ZnGeN2 (Pna2_1): adjusting share of Ge replaced by Si to reach a target lattice parameter b

This search concerns ZnGeN2 (Pna2_1): which share of Ge replaced by Si gives a lattice parameter b of 6.5116 Å, within 0.0090 Å? Each run is a MACE-MPA-0 calculation in MACE 0.3.16. The settings available for the runs are 0, 25, 50, 75 and 100 %, and no others.

The first run, at 50 %, gives 6.4274 Å. This falls short of the target. A second run at 100 % shows how the value responds, giving 6.3407 Å. Following a straight line through the two latest results, the target should lie near 1 %. The run at 0 %, the nearest setting, gives 6.5158 Å. This is within the tolerance, so the search ends here.